Density of WMoO6 (Fm-3m) as a function of biaxial strain in the (001) plane

Target: density of WMoO6 (Fm-3m) equal to 5.71 g/cm³ ± 0.02 g/cm³, varying the biaxial strain in the (001) plane. Method: PBEsol+U, run in VASP. Calculations are available only at the following settings: 0, +1, +2 and +3 %.

The first run, at +3 %, gives 5.39 g/cm³. The setting +1 % is chosen next, since the value so far is too low and stretching a crystal usually lowers its density. The calculation at +1 % gives 5.60 g/cm³.

The linear estimate based on the last two runs is 0.0 %. At 0 %, the nearest setting available, the result is 5.70 g/cm³. With this result the target of 5.71 g/cm³ is reached within the tolerance, and the search stops.